The question is which of 13 films with (110) faces that contain silver reaches a work function of 3.8 eV within 0.1 eV. Each candidate gets its own PBE calculation in VASP. From earlier calculations I already have the mean nearest-neighbour distance for every candidate, listed below.

```
candidate        crystal structure                    film  mean nearest-neighbour distance (Å)
Al2NiCu2Ag(110)               P4mm                   8.6 Å                                 2.52
MgAg2(110)                    C2/m                   8.9 Å                                 2.83
AlAgRhRu(110)                F-43m                   8.7 Å                                 2.60
AgPd2(110)                       –  8 Å, Ag at the surface                                 2.79
LiMg2Ag(110)               Heusler                  11.8 Å                                 2.85
NiAg2Pd(110)                  Pmmm                   9.1 Å                                 2.64
LiAg(110)                CsCl type                   6.7 Å                                 2.70
TiAlAgRu(110)                F-43m                   4.4 Å                                 2.51
Sr2ZnAg3(110)                    –  8 Å, Zn at the surface                                 2.92
NiCuAgSn(110)                F-43m                   6.7 Å                                 2.65
LiGaAg2(110)               Heusler                   6.8 Å                                 2.73
Sr2LiAg3(110)                    –  8 Å, Li at the surface                                 2.95
Al2CoAg(110)                P4/mmm                   6.1 Å                                 2.55
```

For films with (110) faces that contain silver, earlier results suggest that the work function is mostly smaller when the mean nearest-neighbour distance is larger. I pick the next candidate with this in mind.

My first calculation is for NiAg2Pd(110). The result is 4.7 eV.

That is too high, so I take a crystal with a larger mean nearest-neighbour distance: MgAg2(110), with 2.83 Å. It gives 3.8 eV.

That matches the target of 3.8 eV, so the search ends here after two runs.